This entry finds the biaxial strain in the (001) plane at which the volume per atom of TaNbMo2O8 (Cmm2) reaches 11.027 Å³, within 0.020 Å³. Calculations with LDA in VASP 6.6.1 supply each value. Runs are possible at -4.5, -3, -1.5 and 0 % only.

Starting at 0 %, the calculation gives 11.096 Å³.

So far the result is too high, and stretching a crystal usually gives it more volume. The next run therefore uses -3 % and yields 10.871 Å³.

A linear estimate from the last two runs puts the target near -0.9 %. The run at -1.5 %, the closest setting available, gives 11.024 Å³.

With this result inside the tolerance, the search concludes after three runs.